Target: a transverse strain of −0.391 % ± 0.080 % for Au10SnBi (C2). The setting varied is strain along [100] under uniaxial stress, and each run is a PBE calculation in VASP. The available settings are limited to -1.6, -0.8, +0.8 and +1.6 %.

The first run, at +1.6 %, gives −0.699 %.

It is known that a crystal that is stretched in one direction usually shrinks across it. As the value at this point was too low, −0.8 % was chosen next and returned 0.382 %.

The last two runs, joined by a straight line, point to about +0.92 %. Taking the nearest available setting, +0.8 %, gives −0.366 %.

The value is accepted, being within the tolerance, and the search ends.